## Finding the thickness of a film with (100) faces at which YSc2InN4 (I4/mmm) has the wanted band gap

The question for YSc2InN4 (I4/mmm) is at which thickness of a film with (100) faces its band gap reaches 0.979 eV, within 0.010 eV. We answer it with PBEsol calculations in GPAW. The setup allows runs at 4.6, 7, 9.3 and 11.6 Å only, and nothing in between.

Our first calculation was done at 4.6 Å. It gives 1.209 eV.
The first run already used the setting at the end of the range, and its value came out too high. Only settings on one side remain, so the next run used 7 Å, which gave 0.972 eV.
This result is inside the tolerance, so the search is complete.